Calculations with PBEsol in Quantum ESPRESSO 7.5 determine the strain along [110] under uniaxial stress that brings the mean nearest-neighbour distance of BaSn2PbO6 (P4/mmm) to 2.2154 Å within 0.0002 Å. Calculations can be run at -1.6, -0.8, 0, +0.8 and +1.6 % and at no other settings.

Starting at 0 %, the result is 2.2145 Å. Current value: too low. Because stretching a crystal usually moves its atoms apart, the search moves to +1.6 % and obtains 2.2155 Å.

The search is complete after two runs, as this result lies within tolerance. Exactly 2.2154 Å lies at about +1.440 %, interpolated between runs.